Goal: find the pressure at which the volume per atom of PbTiO3 (P4mm) reaches 12.226 Å³, within 0.100 Å³. Calculated with PBE in VASP. We can compute at 0, 4, 8 and 16 GPa and at no other settings.

Initial setting 0 GPa. Got 14.054 Å³.

Value too high at this point. Pressure lowers the volume per atom, so we try 8 GPa next. The run gives 12.178 Å³. Result at 8 GPa is 12.178 Å³. That meets 12.226 Å³. Stopping here.